Goal: a formation energy of −2.44 eV/atom, within 0.10 eV/atom, among 11 crystals of space group C2/m. Candidates are run singly with r2SCAN in VASP.

Each candidate's mean atomic mass is known in advance:

| candidate | mean atomic mass (u) |
|---|---|
| Ge4Sn | 81.8 |
| Cd3Se2S | 87.9 |
| Mg3Zn2O5 | 28.4 |
| Al3WMo2O12 | 36.0 |
| Sc3GaN4 | 32.6 |
| YSc2In2N5 | 47.8 |
| LiAsSe2 | 60.0 |
| Sr2CuAuO4 | 62.5 |
| YCu3Bi2O6 | 66.1 |
| GeBiSbTe4 | 130.5 |
| TaNbSe5 | 95.5 |

Among crystals of space group C2/m, a higher mean atomic mass has mostly gone with a higher formation energy in earlier results. The search uses this to choose candidates. TaNbSe5 is calculated first and gives −0.50 eV/atom. To bring the value down, Sc3GaN4 (mean atomic mass 32.6 u, so lower) is tried: −1.67 eV/atom. The value is too high. Mg3Zn2O5, whose mean atomic mass is lower at 28.4 u, gives −2.45 eV/atom. The result lies within the tolerance, so the search stops at this crystal.